At what pressure does the minimum direct gap of SiC (wurtzite) come to 3.921 eV, within 0.008 eV? To answer this, we ran calculations with PBEsol in FLEUR MaX-R8.1 at a sequence of settings. The set of settings we were able to run comprises 0, 5, 10 and 20 GPa and nothing else.

At 20 GPa, the first calculation returned 4.005 eV. After the first run, made at an extreme of the range, came out too high, the direction of the search was fixed, and the following run at 5 GPa produced 3.899 eV. The last two runs, joined by a straight line, point to about 8.1 GPa. At 10 GPa, the nearest setting we could use, the calculation gave 3.937 eV. The settings 5 GPa and 10 GPa are neighbours, and the target of 3.921 eV lies between their results, yet both miss it by more than the tolerance allows. The closest result came from 10 GPa, at 3.937 eV, and a linear interpolation suggests the target would be reached at about 7.9 GPa.